Using MACE 0.3.16 and MACE-MPA-0, we look for the biaxial strain in the (0001) plane at which the calculated volume per atom of YTe (WC type) equals 29.64 Å³, allowing a deviation of 0.05 Å³. The set of possible settings is fixed: runs can be made at 0, +0.75, +1.5 and +2.25 %, but not at any other value.

Our first run is at 0 %, and it comes out at 29.34 Å³.

Since the value is too low and stretching a crystal usually gives it more volume, there is no need to test settings on the other side. The next run, at +0.75 %, produces 29.63 Å³.

This meets the target of 29.64 Å³ within the tolerance, and the search is complete.